**Screening of crystals of space group P31m by volume per atom**

We search 11 crystals of space group P31m for a volume per atom of 13.179 Å³, within 0.400 Å³, calculating one candidate at a time with r2SCAN+D3(BJ)-ATM in the unnamed code.

The following table lists the mean atomic mass of each candidate, which is already available.

```
candidate,mean atomic mass (u)
MgZn2Cd3O6,49.02
AlIn5N6,57.09
ScIn5N6,58.59
Mg3ZnCd2Se3S3,58.02
In5BN6,55.75
Zr2TiZn3N6,42.54
Mg2Zn3CdO6,37.76
GaIn5N6,60.66
Sc3Al3In5BN12,40.37
Al6As5P,47.29
Mg3Zn2CdSe3S3,54.10
```

Among crystals of space group P31m, a higher mean atomic mass has mostly gone with a larger volume per atom in earlier results, and the search uses this as a guide.

The first candidate is Mg3Zn2CdSe3S3, with a volume per atom of 23.407 Å³.

The result exceeds the target. The next candidate therefore has a lower mean atomic mass: Mg2Zn3CdO6 (37.76 u), which gives 12.344 Å³.

Joining the last two results by a straight line gives about 38.99 u as the mean atomic mass for the target. Sc3Al3In5BN12, with 40.37 u, is nearest among those left and gives 12.857 Å³.

This result lies within the tolerance, so this crystal is the one looked for.